Here the search runs over crystals, not settings: 9 crystals of space group R-3m, each calculated in turn with revPBE in GPAW, until one has a band gap of 4.62 eV within 0.20 eV. Before these calculations, the structures had been relaxed with a different method, LDA.

Each candidate's mean atomic mass is already available:

| candidate | mean atomic mass (u) |
|---|---|
| Na2BrCl | 40.3 |
| Cu2BrCl | 60.6 |
| CoNiSi4 | 38.3 |
| ZrTaC2 | 74.0 |
| LiGaO2 | 27.2 |
| Ag2BrCl | 82.8 |
| BaSrZnMoO6 | 48.2 |
| Li2BrCl | 32.3 |
| Au2BrCl | 127.3 |

In earlier results for crystals of space group R-3m, the band gap mostly falls as the mean atomic mass rises, so a higher mean atomic mass points to a smaller band gap. This guides our choice.

The first candidate is CoNiSi4, with a band gap of 0.00 eV. Too low. We pick a crystal with a lower mean atomic mass, LiGaO2 (27.2 u), and get 4.56 eV. This is the crystal we were looking for.